**Search among crystals of space group R3m that contain phosphorus for a target maximum zone-centre phonon frequency without LO shift**

Which of 10 crystals of space group R3m that contain phosphorus has a maximum zone-centre phonon frequency without LO shift of 701.30 cm⁻¹, within 10.00 cm⁻¹? The maximum zone-centre phonon frequency without LO shift is calculated with PBEsol in VASP, one candidate at a time. For each candidate, the bulk modulus from earlier calculations is:

| candidate | bulk modulus (GPa) |
|---|---|
| GaIn3Sb2P2 | 54.8 |
| In4AsP3 | 63.7 |
| Ga3In2P5 | 75.4 |
| Al3In2P5 | 77.8 |
| Al4AsP3 | 83.0 |
| Ga4AsP3 | 80.9 |
| InBAsP | 82.0 |
| AlBP2 | 108.0 |
| Al3InP4 | 81.0 |
| GaIn4As4P | 59.5 |

The choice is guided by earlier results for crystals of space group R3m that contain phosphorus: a higher bulk modulus usually comes with a higher maximum zone-centre phonon frequency without LO shift. For GaIn4As4P, the first candidate, the maximum zone-centre phonon frequency without LO shift is 338.96 cm⁻¹. The value falls short of the target, so the next candidate has a higher bulk modulus. Al4AsP3, at 83.0 GPa, gives 453.84 cm⁻¹. The result lies below the target, so AlBP2 is tried next, as its bulk modulus is higher (108.0 GPa). It gives 706.06 cm⁻¹. This is within the tolerance, and the search stops at this crystal after three runs.